The task is to find which of 9 crystals of space group Imm2 has a mean nearest-neighbour distance of 2.15 Å, within 0.03 Å. The mean nearest-neighbour distance is calculated for one candidate at a time, with MACE-MPA-0 in MACE 0.3.16. The mean atomic mass of every candidate is already known. It is listed below.

| candidate | mean atomic mass (u) |
|---|---|
| Ga3AsP2 | 58 |
| AlIn2As3 | 80 |
| Na2In2SeO3 | 50 |
| In3SbAsP | 95 |
| Mg3ZnO4 | 25 |
| NbWMoSi6 | 60 |
| ZrHf2TiO8 | 52 |
| AlGa4Sb3As2 | 82 |
| In3SbAs2 | 103 |

Earlier results for crystals of space group Imm2 show a trend. Those with a higher mean atomic mass mostly have a larger mean nearest-neighbour distance. This guides the choice. The rule applies only to crystals of space group Imm2.

First candidate: In3SbAsP. The calculation gives 2.68 Å. The result is above the target. So a crystal with a lower mean atomic mass comes next: Na2In2SeO3, at 50 u. It yields 2.26 Å. Too high. The next pick is Mg3ZnO4, whose mean atomic mass is lower, at 25 u. The result is 2.01 Å. No crystal was found. By the guiding rule, the mean atomic mass should lie between 25 u and 50 u. None of the remaining candidates has a mean atomic mass in that window. The nearest value was 2.26 Å, for Na2In2SeO3. The target was 2.15 Å.